Calculations with PBEsol in VASP, performed for one candidate at a time, were used to find which of 11 crystals that contain arsenic has a formation energy of −0.11 eV/atom, within 0.02 eV/atom.

For every candidate, the mean atomic mass is available beforehand, as listed below.

| candidate | mean atomic mass (u) |
|---|---|
| Ga5InAs6 (P31m) | 76.1 |
| Li4Mg3ZnAs4 (P-43m) | 38.8 |
| Al7Sb2As5 (R3m) | 57.6 |
| Al2Ga4SbAs5 (Cm) | 69.1 |
| Al2In3Sb3As2 (R3m) | 91.4 |
| GaIn4Sb2As3 (R3m) | 99.7 |
| Y2Al3As2 (C2/m) | 58.4 |
| Al2B3AsN4 (Cm) | 21.7 |
| Al2In2Sb3As (Pm) | 90.5 |
| Al2InAs3 (C222) | 65.6 |
| Nb4As3P (C2) | 78.4 |

For crystals that contain arsenic, earlier results indicate that the formation energy is mostly higher where the mean atomic mass is higher. This served as a guide in the search.

We began with Al2Ga4SbAs5, whose formation energy comes out as −0.29 eV/atom. Being too low, the value calls for a higher mean atomic mass. For Al2In2Sb3As, with 90.5 u, the result is −0.10 eV/atom. Since its value matches the target of −0.11 eV/atom within the tolerance, this crystal is the one that was looked for.